A crystal with the wanted effective electron mass among crystals of space group Pm

The task here is to pick out, from 13 crystals of space group Pm, one with an effective electron mass of 0.267 mₑ to within 0.020 mₑ. The effective electron mass is calculated one crystal after another, using r2SCAN in the unnamed code. The crystal structures were relaxed with PBEsol beforehand.

The table lists the minimum direct gap of each candidate, known from previous calculations.

```json
[
  {"candidate": "Hf2GeN4", "minimum direct gap (eV)": 1.74},
  {"candidate": "BaCaSn2O6", "minimum direct gap (eV)": 2.18},
  {"candidate": "LaLuY2O6", "minimum direct gap (eV)": 4.62},
  {"candidate": "Li4Zn2SiGeO8", "minimum direct gap (eV)": 4.20},
  {"candidate": "Li4Hg2SiGeO8", "minimum direct gap (eV)": 2.36},
  {"candidate": "Sn2CN4", "minimum direct gap (eV)": 0.41},
  {"candidate": "HfSi3Ge2N8", "minimum direct gap (eV)": 3.16},
  {"candidate": "La2LuAlO6", "minimum direct gap (eV)": 3.83},
  {"candidate": "Y4AlGaIn4N10", "minimum direct gap (eV)": 2.11},
  {"candidate": "Li4Mg2SiGeO8", "minimum direct gap (eV)": 5.03},
  {"candidate": "ZrSn2N4", "minimum direct gap (eV)": 1.16},
  {"candidate": "BaCaHf2O6", "minimum direct gap (eV)": 4.40},
  {"candidate": "BaCaZr2O6", "minimum direct gap (eV)": 4.06}
]
```

Guide for the choice: in earlier results for crystals of space group Pm, those with a larger minimum direct gap mostly also have a larger effective electron mass.

I started with Li4Zn2SiGeO8, which gives an effective electron mass of 0.429 mₑ. That's too high, so next is a crystal with a smaller minimum direct gap: HfSi3Ge2N8, at 3.16 eV. It gives 0.412 mₑ. Too high. Going to a smaller minimum direct gap, I picked Li4Hg2SiGeO8 (2.36 eV), which gives 0.362 mₑ. A linear estimate from the two most recent results suggests a minimum direct gap of approximately 0.84 eV. The nearest remaining candidate is ZrSn2N4, with 1.16 eV, which yields 0.259 mₑ. That matches the target of 0.267 mₑ, and the search is done after four runs.